I used PBEsol in ABINIT to find which of 11 crystals that contain lithium reaches a formation energy of −0.722 eV/atom. The tolerance was 0.080 eV/atom, and each run covered one candidate. Each candidate's mean nearest-neighbour distance is known from earlier calculations, as follows:

```
candidate	mean nearest-neighbour distance (Å)
Rb2LiRhF6 (P-3m1)	2.181
LiInTe2 (P3m1)	2.712
Ca2LiReO6 (Fm-3m)	2.037
LiTi2BiO6 (R3)	1.935
LiCuS (P-42m)	2.374
NaLiGeTeO6 (R3)	1.958
LiAg2PS4 (I-42m)	2.227
LiNbSe3 (P4mm)	2.467
LiSiBS4 (I-4)	2.027
Li3VO4 (Pmn2_1)	1.801
LiMgRhSn (F-43m)	2.749
```

Earlier results tell us something about crystals that contain lithium. When the mean nearest-neighbour distance is larger, the formation energy is mostly higher too. I relied on that.

I started with LiInTe2, which gives −0.514 eV/atom. Too high, so I picked LiNbSe3, whose mean nearest-neighbour distance is smaller at 2.467 Å. Its result is −0.609 eV/atom. The linear estimate from the last two results points to a mean nearest-neighbour distance near 2.176 Å. The closest remaining candidate is Rb2LiRhF6, with 2.181 Å. Its result is −2.383 eV/atom. A straight line through the last two results puts the target at a mean nearest-neighbour distance of about 2.449 Å. LiCuS comes nearest among those left, at 2.374 Å. It gives −0.734 eV/atom. That matches the target of −0.722 eV/atom. The search ends with this crystal, after four runs.